# Picking out one of the crystals that contain gallium by its effective hole mass

Out of 13 crystals that contain gallium, which one has an effective hole mass of 0.170 mₑ, within 0.030 mₑ? We calculate effective hole mass one candidate at a time with PBE+D3(BJ) in CP2K.

Let's start from what we have: the minimum direct gap of every candidate, known from earlier calculations.

```
candidate   structure  minimum direct gap (eV)
GaAl3N4         P-43m                     3.47
Ga2InB2N5       I-4m2                     1.56
Ga2InN3         I-4m2                     0.58
Al3GaSbAs3       Ima2                     0.51
GaCuS2          I-42d                     0.71
AlGaInP3         Imm2                     1.47
InGaZnO4          R3m                     1.08
LuAl2GaO6          R3                     4.20
GaInSe2           R3m                     0.32
AlGa2InS6          R3                     1.09
GaInS2            R3m                     0.91
AlGa3P4           R3m                     1.75
GaTeCl           Pnnm                     2.11
```

Here's a helpful pattern: among crystals that contain gallium, the minimum direct gap and the effective hole mass tend to rise together. A larger minimum direct gap mostly means a larger effective hole mass. Starting with GaInS2, the result is 0.292 mₑ. Since the result is above the target, we pick GaCuS2 with its smaller minimum direct gap of 0.71 eV. That gives 0.320 mₑ. So GaCuS2 took us further from the target, even though minimum direct gap said otherwise. Minimum direct gap is only a rough guide, and the search continues. Since the result is above the target, we pick Al3GaSbAs3 with its smaller minimum direct gap of 0.51 eV. That gives 0.190 mₑ. That's within the tolerance of the target, so we have found our crystal.